To find which of 11 crystals of space group R3m reaches a minimum direct gap of 0.88 eV (within 0.10 eV), I calculated candidates one after the other using SCAN in VASP. All structures had been relaxed beforehand with LDA. Each candidate's mean atomic mass was known in advance:

| candidate | mean atomic mass (u) |
|---|---|
| Al3BAs4 | 49 |
| HgPbSeS | 130 |
| Al3BP4 | 27 |
| AlGa2In2N5 | 47 |
| CaHfO2F2 | 48 |
| Hf2AgIrSn2 | 149 |
| B2PN | 17 |
| GaBSbAs | 69 |
| Mg4Se3S | 46 |
| Sc2AlGa2N5 | 33 |
| SiC | 20 |

Earlier results for crystals of space group R3m show that those with a higher mean atomic mass mostly have a smaller minimum direct gap, so I used that to guide the choice. First up was Mg4Se3S, with a result of 3.45 eV. Too high, so I picked HgPbSeS, whose mean atomic mass of 130 u is higher. Its result was 0.88 eV. This one fits, and the search ended after two runs.